Setting the minimum direct gap of Al3GaB2P6 (Cm): a search over biaxial strain in the (100) plane

Calculations with PBE in ABINIT 10.8.3 determine the biaxial strain in the (100) plane at which Al3GaB2P6 (Cm) has a minimum direct gap of 0.686 eV, to within 0.008 eV. The available settings are limited to -4.5, -3, -1.5 and 0 %.

Run 1 at -4.5 % yields 0.436 eV. The first run used the setting at one end of the range, and its value came out too low. That leaves only the settings on one side, so -3 % is tried next. It gives 0.595 eV. The last two runs, joined by a straight line, put the target near -2.1 %. The run at -1.5 %, the closest setting available, gives 0.670 eV. The step was in the right direction but too small. At 0 %, further along, the result is 0.710 eV. Settings -1.5 % and 0 % are neighbours, and the target 0.686 eV falls between their results. Both lie outside the tolerance, so no setting is accepted. -1.5 % comes closest, with 0.670 eV. By linear interpolation the target corresponds to roughly -0.9 %.